This section determines the share of In replaced by Al at which ScIn3O6 (R3) attains a refractive index of 1.94, within 0.01, using PBEsol calculations carried out in VASP. Calculations are available at 0, 33.3, 66.7 and 100 % and at no other settings.

The search opens with a run at 0 %, which gives 2.20. Too high a value from the first run, made at the end of the available range, leaves only one direction open. The next run therefore uses 66.7 % and gives 2.05. The change was right in direction but too small. A run at 100 %, further along, yields 1.94. This lies within the tolerance of the target, and the search ends after three runs.

Each of the runs discussed so far appears in the table that follows, arranged in order of execution.

| share replaced (%) | long-wavelength refractive index |
|---|---|
| 0 | 2.20 |
| 66.7 | 2.05 |
| 100 | 1.94 |